A search of crystals that contain cobalt for a specified longitudinal speed of sound

Among 13 crystals that contain cobalt, one is sought whose longitudinal speed of sound equals 4.61 km/s within 0.10 km/s. The candidates are calculated one after the other with PET-OMat-S in UPET.

The table below lists the volume per atom of each candidate, as obtained in earlier calculations.

| candidate | structure | volume per atom (Å³) |
|---|---|---|
| AlFe2Co4Ge | P4/nmm | 11.67 |
| Al2Co | antifluorite | 15.10 |
| CoNi2Ru | C2/m | 11.63 |
| Mg2Co | CdI2 type | 17.08 |
| CoCu2SnTe4 | C2 | 28.22 |
| HfCoBi | half-Heusler | 19.83 |
| ThCoPb | P-62m | 22.27 |
| ZrCo6Si5Ge | P6mm | 12.24 |
| Hf3VCo4 | Im-3m | 14.95 |
| TiCo2MoSi2 | Pmc2_1 | 12.76 |
| Co2Pt2SiGe3 | Pm | 14.68 |
| CoNi | P4/mmm | 10.82 |
| FeCo2Pd | P4/mmm | 12.34 |

The choice is guided by earlier results for crystals that contain cobalt: where the volume per atom is larger, the longitudinal speed of sound mostly takes a smaller value.

The first candidate is ThCoPb, whose longitudinal speed of sound comes out as 3.53 km/s. To raise the result, the search moves to a smaller volume per atom: Mg2Co, with 17.08 Å³, gives 4.61 km/s. This lies within the tolerance, and the crystal is accordingly the one sought.